We want to find the strain along [1-100] under uniaxial stress at which Zn2CdS3 (P3m1) attains a minimum direct gap of 1.51 eV, to within 0.01 eV. This is done with a series of calculations using revPBE+D3(BJ) in GPAW 26.7.0. Before these calculations, the crystal structures had been relaxed with a different method, namely r2SCAN. For this question we are restricted to runs at -3.6, -2.4, -1.2 and 0 %.

The search opens with a run at -2.4 %, and the result is 1.46 eV.

The result is too low, but a single run leaves the direction open. A second calculation at 0 % gives 1.55 eV.

A linear estimate from the last two runs places the target at roughly -1.1 %, so the next run is at the nearest available setting, -1.2 %. It gives 1.51 eV.

Since this is within the tolerance, no further runs are needed, and the search ends after three runs.